### The pressure required for a target density of states near the Fermi level of VMnSbAs (P3m1)

At which pressure does the density of states near the Fermi level of VMnSbAs (P3m1) reach 0.857 states/eV per atom, within 0.006 states/eV per atom? PBEsol calculations in FLEUR answer this. Calculations are available only at the following settings: 0, 2, 4 and 6 GPa.

Starting at 0 GPa, the value comes out as 0.744 states/eV per atom.

Since the first run sat at the edge of the available settings and fell short, the next run uses 4 GPa from the remaining side. The result is 0.821 states/eV per atom.

A straight line through the last two runs reaches the target at about 5.9 GPa. The nearest available setting, 6 GPa, gives 0.859 states/eV per atom.

At 6 GPa, the result of 0.859 states/eV per atom meets the target. In all, three runs were made.

The following table gives every run in order of execution.

```json
[
  {"pressure (GPa)": 0, "DOS within 0.2 eV of the Fermi level (states/eV per atom)": 0.744},
  {"pressure (GPa)": 4, "DOS within 0.2 eV of the Fermi level (states/eV per atom)": 0.821},
  {"pressure (GPa)": 6, "DOS within 0.2 eV of the Fermi level (states/eV per atom)": 0.859}
]
```